# Tuning the mean nearest-neighbour distance of HfO2 (P4_2/nmc) through the biaxial strain in the (001) plane

This search looks for the biaxial strain in the (001) plane that gives HfO2 (P4_2/nmc) a mean nearest-neighbour distance of 2.048 Å, within 0.002 Å. Each run is a calculation with PBEsol in Quantum ESPRESSO. The calculations could be run only at -3, -2, -1 and 0 %.

At 0 %, the first calculation yields 2.067 Å. A known effect guides the next step: stretching a crystal usually moves its atoms apart. The value so far is too high. So the search moves to −2 %. That run gives 2.047 Å.

This result is close enough to the target of 2.048 Å. The search is over after two runs. By interpolation, the value would hit 2.048 Å exactly at roughly −1.90 %.